## The biaxial strain in the (001) plane at which PdPt (P4/mmm) attains a given mean nearest-neighbour distance

To determine the biaxial strain in the (001) plane at which PdPt (P4/mmm) attains a mean nearest-neighbour distance of 2.7074 Å, within 0.0020 Å, a series of PBEsol calculations was carried out in VASP 6.6.1. Only the settings -1.5, -1, -0.5 and 0 % can be examined, as the runs are restricted to these values.

Starting at -1 %, the calculation gives 2.7220 Å.

It is known that stretching a crystal usually moves its atoms apart. As the result so far was too high, the search continued with -1.5 %, yielding 2.7083 Å. This lies within the tolerance, and the search ended there.